Searching crystals that contain indium for a given band gap

The search covers 11 crystals that contain indium and seeks a band gap of 2.38 eV, within 0.09 eV. Each step is one LAK calculation in VASP. All calculations use structures relaxed earlier with r2SCAN.

Each candidate's mean atomic mass, known in advance, is given below.

```
candidate           mean atomic mass (u)
Al3InN4 (Cm)                       31.47
In4Ni3Ag (Im-3m)                   92.90
Sc2In2P3F3 (C2)                    46.95
InAgW2O8 (P2/c)                    59.86
GaInP2 (R-3m)                      61.62
Y2Sc2AlInN6 (P2/m)                 41.13
In2Ni3Sn2 (C2/m)                   91.88
InCu3Au3Sn5 (P3m1)                124.16
InO (I4/mmm)                       65.41
MgInAsSe (R3m)                     73.25
In6Bi2Sb3P (Cm)                   125.26
```

Since earlier results for crystals that contain indium mostly pair a higher mean atomic mass with a smaller band gap, the search is guided by the mean atomic mass. The search starts with Al3InN4, which gives 3.15 eV. Too high, so next a crystal with a higher mean atomic mass: InAgW2O8, at 59.86 u. It gives 2.34 eV. That is the crystal we were looking for, found after two runs.